**Determination of the pressure required for a target mean nearest-neighbour distance in Si7Ge (Cmm2)**

For Si7Ge (Cmm2), the pressure required to bring the mean nearest-neighbour distance to 2.377 Å, within 0.002 Å, was established by a series of GFN1-xTB calculations with tblite. The search is limited to the values 0, 1.5, 3 and 4.5 GPa, at which calculations can be performed.

A value of 2.416 Å resulted from the initial run at 0 GPa. The value obtained so far was too high. Since pressure usually brings the atoms closer together, the search moved to 1.5 GPa, which gave 2.401 Å.

From a straight line through the two most recent points, the target is expected at about 3.9 GPa. The run at 4.5 GPa, the nearest available setting, yielded 2.376 Å. Agreement within the tolerance was thereby reached after three runs, and the search was ended.